Calculations with PBEsol in the unnamed plane-wave code were made one candidate at a time to find which of 10 films that contain manganese had a net spin moment per atom of 1.1 μB, with a tolerance of 0.1 μB.

Previous calculations supplied the density of states near the Fermi level of all candidates, which are set out in the following table.

| candidate | crystal structure | film | DOS within 0.2 eV of the Fermi level (states/eV per atom) |
|---|---|---|---|
| MnFe2Ni9(0001) | P-3m1 | 18.2 Å | 0.809 |
| MnGaCo2(110) | Heusler | 4.0 Å | 1.228 |
| ZrMn2(10-10) | P6_3/mmc | 12.6 Å | 1.289 |
| MnFeB2(100) | – | 7 Å, Fe at the surface | 0.496 |
| ThMn2Ge2(100) | I4/mmm | 8.0 Å | 0.756 |
| Sr3MnN3(0001) | P6_3/m | 10.4 Å | 0.428 |
| MnFePdSi(110) | – | 8 Å, Fe at the surface | 0.723 |
| CaMnBi2(100) | P4/nmm | 9.0 Å | 0.656 |
| MnFeNiPt(110) | P4mm | 9.5 Å | 0.837 |
| Mn2Fe2Co(100) | C2/m | 5.7 Å | 1.372 |

The selection was guided by earlier results for films that contain manganese, in which the net spin moment per atom was mostly larger where the density of states near the Fermi level was higher. A first calculation, for CaMnBi2(100), gave a net spin moment per atom of 0.7 μB. This was too low, so a crystal with a higher density of states near the Fermi level was taken next: MnFeNiPt(110), whose density of states near the Fermi level was 0.837 states/eV per atom. It gave 1.9 μB. A linear estimate from the last two results placed the target near a density of states near the Fermi level of 0.716 states/eV per atom. The closest remaining candidate was MnFePdSi(110), with 0.723 states/eV per atom, which gave 1.1 μB. The crystal examined last was accordingly the one being looked for.